MgZnSeS (R3m): search over biaxial strain in the (10-10) plane for a target volume per atom

Question for this entry: at which biaxial strain in the (10-10) plane does the volume per atom of MgZnSeS (R3m) come to 22.340 Å³ (within 0.030 Å³)? I answer it with CHGNet 0.3.0+D3(BJ) runs in the chgnet package. My runs have to be done at one of -2, -1, 0, +1 and +2 %.

I started at −1 % and got 22.470 Å³. Result is too high. From physics, stretching a crystal usually gives it more volume. Next I ran −2 %, and it gave 22.344 Å³. Close enough to 22.340 Å³. Search done.